The question addressed here is which of 8 crystals that contain hafnium reaches a band gap of 1.9 eV, with a tolerance of 0.1 eV. It is answered by calculating the band gap with PBE in GPAW 26.7.0, candidate by candidate. Relaxation of the crystal structures had been carried out beforehand with PBEsol. The values of the mean atomic mass, known beforehand for all candidates, are given in the table below.

| candidate | structure | mean atomic mass (u) |
|---|---|---|
| Hf4Si4P2ICl | I4mm | 87.5 |
| HfTiCN | R3m | 63.1 |
| Zr2HfSnO8 | P-4m2 | 50.6 |
| ZrHf5N6O3 | Cm | 74.4 |
| HfW3Se8 | P1 | 113.5 |
| HfSn5O6 | P-6 | 72.3 |
| HfSnO4 | P-4m2 | 60.2 |
| HfSiC2 | P6_3mc | 57.6 |

The search is guided by earlier results for crystals that contain hafnium: in these, a higher mean atomic mass is mostly accompanied by a smaller band gap. HfW3Se8 is taken as the starting candidate, and its band gap is found to be 0.0 eV. This lies below the target. With its lower mean atomic mass of 74.4 u, ZrHf5N6O3 is calculated next and gives 1.9 eV. At 1.9 eV, the result for ZrHf5N6O3 meets the target, and the search concludes after two runs.